### Search of crystals that contain platinum for a given density of states near the Fermi level

Which of 10 crystals that contain platinum has a density of states near the Fermi level of 0.25 states/eV per atom, within 0.03 states/eV per atom? Candidates are calculated one by one with revPBE in Quantum ESPRESSO 7.5. The crystal structures used here had been relaxed with PBEsol.

Known mean atomic mass for each candidate:

| candidate | mean atomic mass (u) |
|---|---|
| Ni2PdPtGe4 (Pm) | 88.7 |
| CoCu2Pt (Pmmm) | 95.3 |
| Al4NiPtRu2 (P4/mmm) | 70.5 |
| AuPt3 (Cmmm) | 195.6 |
| Mn2Ni5Pt (Pmmm) | 74.8 |
| V3Pt2Re3 (P-6m2) | 137.7 |
| YPt (Pnma) | 142.0 |
| CoPtGe2 (P2_1) | 99.8 |
| Co3Pt2Re3 (P-6m2) | 140.7 |
| PdPt3 (Cmmm) | 172.9 |

The choice follows a trend seen before in crystals that contain platinum. A higher mean atomic mass there mostly means a higher density of states near the Fermi level. Run 1, CoCu2Pt: 1.06 states/eV per atom. The result is above target, so Al4NiPtRu2, with a lower mean atomic mass of 70.5 u, is next. It gives 0.27 states/eV per atom. Match found after two runs: this is the crystal that was sought.